Sought here is the share of Se replaced by Te that gives Zn2Cd2SeS3 (P3m1) a lattice parameter a of 4.023 Å within 0.005 Å. The values come from r2SCAN in VASP. At settings other than 0, 33.3, 66.7 and 100 %, no runs can be done.

A first calculation at 100 % returns 4.115 Å. With the first run at a limit of the range and its value too high, the remaining choices all lie on one side. The run at 66.7 % yields 4.083 Å. By a linear estimate, the target lies at about 4 %. Running at the nearest setting, 0 %, yields 4.021 Å. This falls within the tolerance, so the search for 4.023 Å ends with three runs.